Worked exercise: using PBE in VASP 6.6.1, determine the pressure for which the mean nearest-neighbour distance of Ge5C3 (Amm2) equals 1.8954 Å to within 0.0050 Å. The calculations can be carried out only at the following settings: 0, 5, 10 and 15 GPa.

At 5 GPa the calculation gives 1.9580 Å. As the current value is too high and pressure usually brings the atoms closer together, the search moves to 15 GPa. This gives 1.8938 Å. This meets the target of 1.8954 Å within the tolerance, and the search ends after two runs.